The task is to find the pressure at which the density of CoSi2 (fluorite) reaches 5.08 g/cm³, within 0.01 g/cm³, using PBE calculations in CP2K. The available settings were limited to 0, 2, 4 and 8 GPa.

The first run, at 0 GPa, gives 4.97 g/cm³. The value so far is too low. Since pressure raises the density, the next setting is 2 GPa, which gives 5.02 g/cm³. From a linear estimate through the last two runs, the target lies near 4.4 GPa, so the next run is at 4 GPa, the closest setting available. It gives 5.08 g/cm³. This is within the tolerance, and the search ends after three runs.